# Which strain along [11-20] under uniaxial stress gives BaSrO2 (P-6m2) the volume per atom we want

Here's the question. At what strain along [11-20] under uniaxial stress does the volume per atom of BaSrO2 (P-6m2) reach 18.147 Å³, within 0.020 Å³? We answer it with PBEsol calculations in VASP. We can't pick any setting we like. We can run at -2, -1, 0, +1 and +2 %, and only there.

First run: 0 %. Result: 18.216 Å³. Right now we are too high. Here is the physics: stretching a crystal usually gives it more volume. That points to -1 %. The result is 18.137 Å³.

That is close enough to 18.147 Å³. The search is done after two runs. Interpolated between the runs, the setting for exactly 18.147 Å³ is about -0.87 %.